We look for the strain along [111] under uniaxial stress at which the volume per atom of Na2Te (antifluorite) reaches 33.32 Å³, within 0.03 Å³, using PBE in Quantum ESPRESSO 7.5. Any run has to use one of 0, +0.8, +1.6 and +2.4 %.

At 0 %, the first result is 32.95 Å³.
So far the result is too low. Given that stretching a crystal usually gives it more volume, +1.6 % is the natural next step, and it gives 33.23 Å³.
From a straight line through the two latest results, the target should lie near +2.11 %. The closest setting, +2.4 %, gives 33.37 Å³.
Among the available settings, none meets 33.32 Å³ within the tolerance. The two neighbours +1.6 % and +2.4 % enclose it, with +2.4 % closest at 33.37 Å³. Linear interpolation between their results gives about +2.11 %.

Below is every run from this study, in chronological order.

| strain (%) | volume per atom (Å³) |
|---|---|
| 0 | 32.95 |
| 1.6 | 33.23 |
| 2.4 | 33.37 |